We have 10 crystals that contain sodium. We want one with a minimum direct gap of 0.4 eV, give or take 0.1 eV. Each candidate is calculated separately with r2SCAN in VASP. We already know the volume per atom for every candidate from earlier calculations. Here they are.

```
candidate      structure  volume per atom (Å³)
NaAs3               R-3m                 34.96
RbNaH2            P4/mmm                 21.44
NaLuS2              R-3m                 21.58
NaPSe2              C2/m                 26.50
Na6ZnS4           P6_3mc                 21.28
NaSrHfNbO6         F-43m                 13.10
Na6BiAs           P4/mmm                 24.68
Na2GaInS4            I-4                 24.56
Na2Se       antifluorite                 25.96
K3NaH4              Pmmm                 20.41
```

The volume per atom is a good guide here. For crystals that contain sodium, earlier results show that a larger volume per atom mostly means a smaller minimum direct gap. We choose candidates with this in mind.

We start with RbNaH2. The calculation gives 2.5 eV.

The result is above what we want. We turn to NaPSe2, which has a larger volume per atom of 26.50 Å³. Its calculation gives 0.9 eV.

The target is lower than this. We move to a crystal with a larger volume per atom. That is NaAs3, at 34.96 Å³. The result is 0.4 eV.

Here we have found the crystal we were looking for. No more candidates need checking.